## Selection of a crystal with a given shear modulus from crystals of four elements

Sought is a crystal among 15 crystals of four elements whose shear modulus is 18 GPa (within 3 GPa). Candidates are calculated one after the other with MACE-MPA-0+D3(BJ), using MACE 0.3.16. The mean nearest-neighbour distance of each candidate, known from earlier calculations, is listed in the table below.

| candidate | mean nearest-neighbour distance (Å) |
|---|---|
| Sb4Te2SeS3 (Pm) | 2.6583 |
| SrZrAl2O6 (P4/mmm) | 1.9822 |
| AlInCdO4 (R3m) | 2.0045 |
| ZrHfTi2S8 (Pm) | 2.4840 |
| BaSr2Hf3O9 (P-3m1) | 2.2302 |
| Al3In2As4P (Imm2) | 2.4720 |
| ScGa2InO6 (Cm) | 1.9501 |
| K2Hg2SbP (P-6m2) | 2.9587 |
| SrSn2PbO6 (Pmm2) | 2.1612 |
| Ga2In2TeSe3 (P3m1) | 2.6002 |
| ScInCu2O4 (C2/m) | 1.9175 |
| Sr2ScNbO6 (Fm-3m) | 2.1822 |
| MgCd3Se2S2 (Cmm2) | 2.5205 |
| BaHf2PbO6 (Pmm2) | 2.1955 |
| Al2In2Bi3P (Pmm2) | 2.6068 |

Earlier results for crystals of four elements show that those with a larger mean nearest-neighbour distance mostly have a lower shear modulus. This was used to guide the choice of candidates.

BaHf2PbO6 is calculated first, and its shear modulus comes out as 84 GPa. With the result above the target, Sb4Te2SeS3 is calculated next, as its mean nearest-neighbour distance of 2.6583 Å is larger. This yields 7 GPa. The linear estimate from the last two results is a mean nearest-neighbour distance of about 2.5922 Å. The remaining candidate nearest to that is Ga2In2TeSe3, at 2.6002 Å, and it gave 16 GPa. This crystal matches the target of 18 GPa within the tolerance and is taken as the result of the search.